For BAsO4 (I-4), find the biaxial strain in the (110) plane that gives a minimum optical phonon frequency of 192.4 cm⁻¹, within 0.6 cm⁻¹. Method PBEsol, program VASP. Settings other than -1.5, -0.75, 0, +0.75 and +1.5 % cannot be run.

Run 1, at 0 %, gives 203.3 cm⁻¹. Too high, and the direction is not yet known, so a second run at +0.75 %: 197.7 cm⁻¹. A straight line through the last two runs reaches the target near +1.46 %. The nearest available setting is +1.5 %, which gives 192.4 cm⁻¹. The target of 192.4 cm⁻¹ is met within tolerance, so the search stops here.